We want the in-plane stress of Mn2Fe3Ni7 (Fmmm) to come to 3.2 GPa, give or take 0.3 GPa, and we look for the biaxial strain in the (001) plane that does this. Each run is an MEAM calculation in LAMMPS 22 Jul 2025. Our choice is restricted to -1, -0.5, +0.5 and +1 %, because these are the only settings at which a run can be done.

Our first calculation is at +0.5 %. It gives 1.6 GPa.

At this point the value is too low. Recall that more stretching needs more tensile stress. Following this, we move to +1 %, which gives 3.2 GPa.

That is within the tolerance, and the search ends here.